# Adjustment of biaxial strain in the (001) plane to reach a chosen maximum zone-centre phonon frequency without LO shift for ZrN (rock salt)

The question addressed here is at which biaxial strain in the (001) plane the maximum zone-centre phonon frequency without LO shift of ZrN (rock salt) equals 517 cm⁻¹ to within 3 cm⁻¹. Calculations with PET-OMat-S in UPET 0.3.1 are used to answer it. The available runs are restricted to the settings -2.25, -1.5, -0.75 and 0 %.

The first run, at 0 %, gives 462 cm⁻¹.

Because the initial run was made at the extreme setting and its value was too low, the search could continue in one direction only. At −0.75 % the value is 481 cm⁻¹.

A straight line through the last two runs reaches the target at about −2.17 %. The nearest available setting is −2.25 %, which gives 519 cm⁻¹.

The result agrees with the target of 517 cm⁻¹ within the tolerance, so no further run is needed.